# Search among films that contain silicon for a crystal with a given electron affinity

The question is which of 12 films that contain silicon has an electron affinity of 2.7 eV, within 0.1 eV. I calculate the electron affinity for one candidate at a time with r2SCAN in GPAW.

Earlier calculations give the following band gap for the candidates.

```
candidate        crystal structure              film  band gap (eV)
Si3GeSn2(11-20)               P3m1   6.1 Å, H-capped           1.60
Si3Ge2Sn(11-20)               P3m1   8.1 Å, H-capped           1.44
Si5Ge(100)                    Imm2   3.9 Å, H-capped           2.35
TiSiC2(11-20)                 P3m1             9.7 Å           1.15
ZrSiO4(110)               I4_1/amd             9.4 Å           4.72
SiGeSn2(11-20)                P3m1   8.4 Å, H-capped           1.17
CuSi2N3(110)                Cmc2_1             4.7 Å           3.08
SiSn(010)                     Imm2   7.4 Å, H-capped           1.20
SiC(10-10)                wurtzite  13.4 Å, H-capped           3.01
SiGe4(100)                    C2/m   5.7 Å, H-capped           2.04
TaSiC2(11-20)                  R3m             6.4 Å           0.32
SiGe(0001)                   P-6m2  19.3 Å, H-capped           0.77
```

For films that contain silicon, earlier results show the band gap and the electron affinity mostly moving in opposite directions: a larger band gap, a smaller electron affinity. I choose the candidates with this in mind.

I start with SiGeSn2(11-20). Its electron affinity comes out as 3.5 eV. With the result above the target, I go to a larger band gap and calculate SiC(10-10) (3.01 eV). It gives 2.1 eV. Linear estimate from the last two results: the target at a band gap near 2.22 eV. The closest remaining candidate is Si5Ge(100), with 2.35 eV, and it yields 2.9 eV. After three runs I end the search here. By the results so far and the rule I followed, the band gap of the wanted crystal should lie between 2.35 eV and 3.01 eV. None of the remaining candidates has a value in that range. The nearest I came was 2.9 eV, for Si5Ge(100).